# A screen of crystals that contain gallium for a chosen shear modulus

Among 12 crystals that contain gallium, we look for a shear modulus of 23 GPa within 3 GPa. Candidates are run one after another with PBEsol in the unnamed plane-wave code.

From earlier calculations, the formation energy of every candidate is already known:

```
candidate          formation energy (eV/atom)
Ga6PN5 (P31m)                         −0.4531
LaScAlGaO6 (R3)                       −3.0079
Sc3GaIn2N6 (C2/m)                     −0.9481
ScAl2GaN4 (Pm)                        −1.2537
Sc6Ga2O (Fm-3m)                       −1.0311
GaInO3 (R3c)                          −1.7544
Ga2CdTe4 (I-4)                        −0.3266
AlGaIn2S6 (R3)                        −0.6962
ZnGa2O4 (spinel)                      −1.8602
GaIn3Sb3As (Pmm2)                     −0.0990
GaCdCuS3 (Cm)                         −0.5928
Al3GaIn2P6 (Cm)                       −0.4128
```

Guiding the search is a trend seen earlier in crystals that contain gallium, whose members with a higher formation energy mostly show a lower shear modulus.

For AlGaIn2S6, the first candidate, the result is 32 GPa. Above target, so we choose a higher formation energy. Ga6PN5 (−0.4531 eV/atom) gives 91 GPa. The result of Ga6PN5 moved away from the target, against the rule of thumb, so formation energy is not all that counts. The search continues. With the result too high, we turn to GaIn3Sb3As, which has a higher formation energy (−0.0990 eV/atom). Result: 23 GPa. With this result, the crystal that was looked for is found after three runs.